## On the biaxial strain in the (001) plane at which La2Ni5Cu5 (Amm2) attains a set mean nearest-neighbour distance

For La2Ni5Cu5 (Amm2), the biaxial strain in the (001) plane is varied until the mean nearest-neighbour distance equals 2.525 Å within 0.004 Å. All runs use PBE in VASP. Runs can be performed at the following settings only: -4.5, -3, -1.5 and 0 %.

At -4.5 %, the first result is 2.495 Å. So far the result is too low. It is known that stretching a crystal usually moves its atoms apart. The next setting was therefore -1.5 %, which gave 2.535 Å. The target lies between the results at -4.5 % and -1.5 %. Next, -3 % is run, between the two, giving 2.517 Å. The results of -3 % and -1.5 %, two neighbouring settings, lie on either side of 2.525 Å. Neither is within the tolerance, so no setting is found. The nearer result is that of -3 %, 2.517 Å. Interpolating linearly gives an estimate of about -2.3 %.